The question considered is which of 11 crystals that contain potassium reaches an elastic constant C12 of 82 GPa, with a tolerance of 4 GPa. The elastic constant C12 is computed candidate by candidate, with r2SCAN in VASP 6.6.1. The table below lists, for each candidate, the formation energy obtained in earlier calculations.

```
candidate         structure  formation energy (eV/atom)
KCdF3      cubic perovskite                      −2.680
KMg4As2P             P4/mmm                      −0.791
K4CdAs2                R-3m                      −0.553
KTaO3      cubic perovskite                      −2.954
KLaTi2O6             P4/mmm                      −3.400
K2PdCl4              P4/mmm                      −1.610
KTlCl2                P-3m1                      −1.668
KTaO2              P6_3/mmc                      −2.313
K2PtC2                P-3m1                      −0.228
KSnAs                P6_3mc                      −0.500
CsKCdSe2              P-4m2                      −0.801
```

Earlier results for crystals that contain potassium show that those with a higher formation energy mostly have a lower elastic constant C12. This guides the choice of the next candidate.

1. The first candidate is CsKCdSe2, with an elastic constant C12 of 20 GPa.
2. Too low, so the search moves to a lower formation energy. KCdF3, with −2.680 eV/atom, gives 34 GPa.
3. This result is too low. A crystal with a lower formation energy is therefore next. This is KLaTi2O6, with a formation energy of −3.400 eV/atom. It gives 102 GPa.
4. On a straight line through the last two points, the target corresponds to a formation energy of approximately −3.188 eV/atom. The nearest remaining crystal, KTaO3 (−2.954 eV/atom), gives 84 GPa.

This value lies within the tolerance, which identifies the crystal sought. The search stops after four runs.